# Arsenic-doped crystals screened for change in volume per atom

The task is to identify which of 10 arsenic-doped crystals has a change in volume per atom within 0.100 % of 1.039 %, calculating the change in volume per atom with SevenNet-l3i5 in SevenNet for one candidate at a time.

The table below lists the distance to the site's neighbours of every candidate, taken from earlier calculations.

```
candidate,crystal structure,defect,mean distance to neighbours (Å)
AuSb2,Pa-3,"As-doped, cell of 24 atoms",2.690
Sn4TeSe2S5,Cm,"As-doped, cell of 24 atoms",2.725
Si7Ge,R-3m,"As-doped, +0.8% biaxial strain in the (0001) plane, cell of 32 atoms",2.647
ZnCd2S3,P3m1,"As-doped, cell of 24 atoms",2.583
InSb,zinc blende,"As-doped, cell of 32 atoms",2.742
Si5Ge,P2/m,"As-doped, cell of 24 atoms",2.471
HfSiO4,I4_1/amd,"As-doped, cell of 36 atoms",2.169
Al2CS,R3m,"As-doped, cell of 28 atoms",2.449
PtSi,Pnma,"As-doped, cell of 32 atoms",2.721
PtS,P4_2/mmc,"As-doped, −1% biaxial strain in the (001) plane, cell of 32 atoms",2.386
```

Within arsenic-doped crystals, earlier results link a larger distance to the site's neighbours to a smaller change in volume per atom in most cases. Candidates are chosen with this in mind.

For As-doped Si7Ge, the first candidate, the change in volume per atom comes out at −0.346 %. That is too low, so a crystal with a smaller distance to the site's neighbours comes next: As-doped Si5Ge, with a distance to the site's neighbours of 2.471 Å. It gives 0.020 %. Too low. Next is As-doped Al2CS, whose distance to the site's neighbours is smaller at 2.449 Å. Result: 0.982 %. This value matches the target of 1.039 % within the tolerance, so the search ends with this crystal.